Among 12 crystals that contain yttrium, we looked for one with a mean nearest-neighbour distance of 2.91 Å, within 0.04 Å. The mean nearest-neighbour distance was calculated with PBEsol in GPAW, candidate by candidate.

The mean atomic mass was already known for every candidate. It is listed below.

```
candidate           mean atomic mass (u)
YScAl2N4 (P1)                         30
YBiSe2 (P4/mmm)                      114
Y2Pd2SiTe (R3m)                       91
LuYAl2O6 (I-42m)                      41
YPt4B (P6/mmm)                       147
Y2MgNiAu (Cmmm)                       92
YSe (zinc blende)                     84
YAgS2 (P-42_1m)                       65
YPd2Si2 (I4/mmm)                      72
YScAl2O6 (P4/mmm)                     28
LiYTe2 (R-3m)                         88
Ba4Y2ScGaSe10 (Cm)                    91
```

Earlier results for crystals that contain yttrium showed a pattern. Those with a higher mean atomic mass mostly had a larger mean nearest-neighbour distance. This guided the choice. The first candidate was YScAl2O6. Its mean nearest-neighbour distance came out as 1.97 Å. The value fell short, so we moved to a higher mean atomic mass. YBiSe2, at 114 u, gave 2.94 Å. This was the one. It met the target of 2.91 Å, and the search ended after two runs.